Target: a maximum zone-centre phonon frequency without LO shift of 785.62 cm⁻¹ (within 4.00 cm⁻¹) for AlN (wurtzite). The pressure is varied and each setting is calculated with PBEsol in VASP. The entries for this crystal cover 0, 5, 10 and 20 GPa and no other settings.

First run: 0 GPa, giving 715.28 cm⁻¹.

Because the first run, at the end of the range, gave too low a value, all remaining candidates lie on one side. The next is 10 GPa, with a result of 752.80 cm⁻¹.

A straight line through the last two runs reaches the target at about 18.7 GPa. The nearest available setting, 20 GPa, gives 786.83 cm⁻¹.

This value is close enough to 785.62 cm⁻¹, so no further runs are needed. Total: three runs.